### A target formation energy among crystals that contain cobalt

Which of the 9 crystals that contain cobalt has a formation energy of 0.176 eV/atom, within 0.030 eV/atom? We calculate the formation energy of one candidate after another with PW91 in VASP 6.6.1.

The mean atomic mass is already known for every candidate and is listed below:

| candidate | structure | mean atomic mass (u) |
|---|---|---|
| CoNi2Si6 | Immm | 38.3 |
| CoRh | CsCl type | 80.9 |
| CoRh | R-3m | 80.9 |
| LaCo2Si | R-3m | 71.2 |
| Co2AgRh | P3m1 | 82.2 |
| Zr3Co2WSi3 | Amm2 | 73.3 |
| AlCo2Mo | P4/mmm | 60.2 |
| V3Co | Pm-3n | 52.9 |
| NbAlCo2 | P4/mmm | 59.4 |

Earlier results for crystals that contain cobalt show that those with a higher mean atomic mass mostly have a higher formation energy, and we use this to guide the choice of the next candidate. The search starts with NbAlCo2, for which the result is -0.325 eV/atom. The value is too low. A higher mean atomic mass should help, so we take Co2AgRh, whose mean atomic mass is 82.2 u, and obtain 0.186 eV/atom. We have therefore found the crystal in question and can stop here.